The task is to find, among 11 crystals of three elements, a crystal whose net spin moment per atom is 0.779 μB within 0.050 μB. Calculations with PBEsol in VASP treat one candidate after another. Known from earlier work, the density of states near the Fermi level of each candidate is shown below.

```
candidate	structure	DOS within 0.2 eV of the Fermi level (states/eV per atom)
LiFeSe2	P6_3mc	0.9
MnAl3N	P4/mmm	0.5
MnFeCo2	C2/m	1.2
Ni6AuHg	P-6m2	1.4
DyFePt4	P-6m2	1.7
ErPt4Re	F-43m	1.6
Ni2PdPt	I-4m2	1.5
TiVO4	I-4m2	0.5
TbZn2Ge	Heusler	1.9
BaTi3O6	P4/mmm	0.4
BiFeO3	cubic perovskite	0.5
```

The choice of candidate follows a pattern seen earlier for crystals of three elements. Where the density of states near the Fermi level is higher, the net spin moment per atom is mostly larger as well. Starting with Ni2PdPt, we obtain a net spin moment per atom of 0.525 μB. The last value is too low. A higher density of states near the Fermi level points to DyFePt4, at 1.7 states/eV per atom, which gives 1.241 μB. Based on a straight line through the last two values, the target lies at a density of states near the Fermi level of approximately 1.6 states/eV per atom. The closest candidate not yet calculated is ErPt4Re, at 1.6 states/eV per atom, and its result is 0.811 μB. With a value this close to the target of 0.779 μB, this crystal is the answer, found after three runs.